Going through copper vacancies to hit a chosen defect formation energy

The question is which of 10 copper vacancies reaches a defect formation energy of 1.2 eV, give or take 0.1 eV. Each candidate gets its own PBEsol calculation in VASP 6.6.1. Let's start from what we have: the maximum shift of a host atom of every candidate, known from earlier calculations.

| candidate | crystal structure | defect | max. shift of a host atom (Å) |
|---|---|---|---|
| KCu3S2 | C2/m | Cu vacancy (10-fold site), cell of 35 atoms | 0.457 |
| Cu7AgO4 | R-3m | Cu vacancy (site 3 of 3), cell of 23 atoms | 0.209 |
| CdCu2SiSe4 | I-4 | Cu vacancy (site 2 of 2), cell of 31 atoms | 0.163 |
| Ga2Cu2SeS3 | C2 | Cu vacancy, cell of 31 atoms | 0.170 |
| Al4CuRu | I422 | Cu vacancy, cell of 23 atoms | 0.064 |
| MgCuSb | I-4m2 | Cu vacancy, −1.5% biaxial strain in the (001) plane, cell of 23 atoms | 0.231 |
| MgCuP | Pnma | Cu vacancy, cell of 23 atoms | 0.136 |
| CrCuS2 | R3m | Cu vacancy, cell of 27 atoms | 0.089 |
| YZnCuP2 | P3m1 | Cu vacancy, cell of 29 atoms | 0.066 |
| YAl8Cu4 | I4/mmm | Cu vacancy, cell of 25 atoms | 0.077 |

For copper vacancies, a larger maximum shift of a host atom has mostly gone with a lower defect formation energy in earlier results, so that's a useful guide here. We start with the Cu vacancy in MgCuP, and its defect formation energy comes out at 0.4 eV. This is too low. A crystal with a smaller maximum shift of a host atom is next. This is the Cu vacancy in YZnCuP2, with a maximum shift of a host atom of 0.066 Å. It gives 1.0 eV. Too low. Next is the Cu vacancy in Al4CuRu, whose maximum shift of a host atom is smaller at 0.064 Å, and it gives 1.2 eV. This crystal fits, and the search ends after three runs.